Using GPAW with r2SCAN, the formation energy was computed candidate by candidate to find which of 14 crystals of space group P4/mmm comes to −2.44 eV/atom within 0.10 eV/atom. The mean atomic mass is already known for every candidate and is listed below.

```
candidate	mean atomic mass (u)
Cs2NaLaCl6	64.0
Ca2YPC	42.4
GaSnTe2	110.9
MgTiIn2O6	39.8
Sr2SO	55.8
HfAl2PbO6	53.6
LaNbPb2O6	74.2
BaTi2PbO6	53.6
Al7Cu2Ru5	58.7
Ba2ZrTiO6	51.0
TiTa2Ru3	118.8
RbCu4Te3	90.3
YInF6	39.7
GaInTe2	109.9
```

Since, for crystals of space group P4/mmm, a higher mean atomic mass has mostly been found together with a higher formation energy, this trend served as a guide for the choice.

For HfAl2PbO6, the first candidate, the result is −2.70 eV/atom. Below target. Next is Al7Cu2Ru5, chosen for its higher mean atomic mass (58.7 u), with the result −0.63 eV/atom. The value lies above the target. The search therefore moves to Sr2SO, whose mean atomic mass of 55.8 u is lower, and obtains −2.47 eV/atom. This matches −2.44 eV/atom within the tolerance, and the search ends with this crystal.